For ZnCd3Pb2Se6 (P4/mmm) we search for the pressure that gives a volume per atom of 24.07 Å³ within 0.04 Å³. Each run is an r2SCAN calculation in the unnamed code. Calculations can be done at 0, 0.5, 1, 1.5 and 2 GPa, and at no other setting.

At 0 GPa the result is 24.64 Å³. Our last value was too high, and since pressure lowers the volume per atom, we know where to look next. The run at 0.5 GPa gives 24.43 Å³. Drawing a straight line through the last two points puts the target near 1.36 GPa. So we go to 1.5 GPa, which gives 24.06 Å³. The result lies within the tolerance, and we stop the search at this point.